## Selecting from crystals that contain magnesium by longitudinal speed of sound

This search covers 14 crystals that contain magnesium. We seek a longitudinal speed of sound of 5.531 km/s within 0.100 km/s. Each candidate is calculated in turn with r2SCAN in VASP.

The mean atomic mass is known for every candidate. It is listed below.

| candidate | mean atomic mass (u) |
|---|---|
| Mg3Sb (Cu3Au type) | 48.7 |
| La3Mg (Cu3Au type) | 110.3 |
| Mg3ZnO4 (P4/mmm) | 25.3 |
| CaMgSe2 (P4/mmm) | 55.6 |
| MgV2O6 (C2/m) | 24.7 |
| Sr3MgO4 (Pm-3m) | 43.9 |
| Ca3MgSe4 (Pm-3m) | 57.6 |
| Mg2TeSe (R3m) | 63.8 |
| Mg3GaAs (Pm-3m) | 43.5 |
| Mg4TeS3 (Cm) | 40.1 |
| MgCd (R-3m) | 68.4 |
| CaMg2Bi2 (P-3m1) | 101.3 |
| MgGeAsP (I2_12_12_1) | 50.7 |
| Mg2Pb (antifluorite) | 85.3 |

This trend holds for crystals that contain magnesium in earlier results: a higher mean atomic mass mostly means a lower longitudinal speed of sound. It guides the next choice.

We start with CaMgSe2. It gives 5.301 km/s. Since this is too low, a crystal with a lower mean atomic mass is taken next: MgGeAsP, with a mean atomic mass of 50.7 u, which gives 5.495 km/s. This crystal matches the target of 5.531 km/s. No further candidates are needed.